# Finding the biaxial strain in the (001) plane that gives MoTeSe (Pm) a chosen density

We want the density of MoTeSe (Pm) to come to 7.20 g/cm³, within 0.01 g/cm³, and ask which biaxial strain in the (001) plane achieves this. The answer comes from rev-vdW-DF2 calculations in VASP. Only the settings -0.8, 0, +0.8 and +1.6 % are open to calculation, and no values in between can be tried.

Our first calculation is made at 0 %. It gives 7.28 g/cm³. So far the value is too high. Physics gives a clear hint here: stretching a crystal usually lowers its density. Following that hint, we move to +0.8 % and obtain 7.19 g/cm³. This is within the tolerance, and the search ends here after two runs. An exact value of 7.20 g/cm³ would lie, by interpolation, at about +0.711 %.